We searched for the pressure that gave CdS (zinc blende) a band gap of 1.558 eV, within 0.010 eV. The calculations used r2SCAN in GPAW 26.7.0. The available settings were 0, 2, 4 and 8 GPa. No others could be used.

We started at 0 GPa. The result was 1.516 eV. The first run had used the setting at one end of the range. Its result was too low. Only settings on one side were left. The next was 4 GPa. It gave 1.641 eV. Fitting a straight line to the last two points gave about 1.3 GPa. At 2 GPa, the nearest available setting, the value was 1.583 eV. Results for the neighbouring settings 0 GPa and 2 GPa bracketed the target of 1.558 eV. Neither was close enough. The best was 2 GPa, with 1.583 eV. A straight line between the two results hit the target at about 1.3 GPa. No setting was found.